I wanted to know at which biaxial strain in the (0001) plane the volume per atom of Si7C (R3) reaches 15.658 Å³, within 0.030 Å³. I answered this with calculations using PET-MAD-S 1.6 in UPET 0.3.1. I can only run the calculation at the following settings: -0.8, 0, +0.8 and +1.6 %.

My first run was at 0 %, and the result is 15.839 Å³.

The current value is too high. From physics, stretching a crystal usually gives it more volume. The next setting is therefore -0.8 %, and there the value is 15.660 Å³.

The result meets the target of 15.658 Å³ within the tolerance, so the search ends after two runs.